At what strain along [111] under uniaxial stress does the uniaxial stress of Co3InN (Pm-3m) reach 4.7 GPa, to within 0.5 GPa? We answer this with calculations using PBE in GPAW 26.7.0. Calculations are possible at -2, -1, +1 and +2 %, but not at any setting in between.

A first run at -1 % yields -2.4 GPa.

The current value is too low, and more stretching needs more tensile stress. This points towards +2 %, where the result is 4.6 GPa.

The target of 4.7 GPa is met within the tolerance, and the search ends here.